I looked for one of 10 crystals of 5 elements with a maximum zone-centre phonon frequency without LO shift of 1257.4 cm⁻¹ within 20.0 cm⁻¹, calculating the candidates one by one with PBE in Quantum ESPRESSO 7.5.

The table below gives the mean nearest-neighbour distance for each candidate, taken from earlier calculations.

| candidate | structure | mean nearest-neighbour distance (Å) |
|---|---|---|
| KSrCO3F | P-6m2 | 1.8428 |
| SrLaNbZnO6 | F-43m | 2.1563 |
| SrLaTaZnO6 | F-43m | 2.1600 |
| RbBe2BO3F2 | R32 | 1.6240 |
| KNaTaNbO6 | Pmmm | 2.1650 |
| CsLiH4SO5 | Cm | 1.4442 |
| KNaNbBiO6 | Pmmm | 2.1834 |
| CsBe2BO3F2 | R32 | 1.6402 |
| KNaNbSbO6 | F-43m | 2.1581 |
| BaNa2MgP2O8 | P-3 | 1.8088 |

Past results for crystals of 5 elements show the mean nearest-neighbour distance and maximum zone-centre phonon frequency without LO shift moving in opposite directions for the most part, with a larger mean nearest-neighbour distance generally meaning a lower maximum zone-centre phonon frequency without LO shift. That shaped the order of the search. SrLaTaZnO6 was calculated first and gave a maximum zone-centre phonon frequency without LO shift of 830.4 cm⁻¹. Being below the target, this pointed towards a smaller mean nearest-neighbour distance, so I took SrLaNbZnO6 next, with a mean nearest-neighbour distance of 2.1563 Å, and got 809.2 cm⁻¹. SrLaNbZnO6 went the wrong way, contrary to the rule of thumb, which shows that the mean nearest-neighbour distance is not the whole story. Being below the target, this pointed towards a smaller mean nearest-neighbour distance, so I took BaNa2MgP2O8 next, with a mean nearest-neighbour distance of 1.8088 Å, and got 1076.2 cm⁻¹. A linear estimate from the last two points suggests a mean nearest-neighbour distance of roughly 1.5730 Å. The closest remaining candidate is RbBe2BO3F2 at 1.6240 Å, which gave 1266.6 cm⁻¹. This crystal fits the target, so no further candidates needed checking.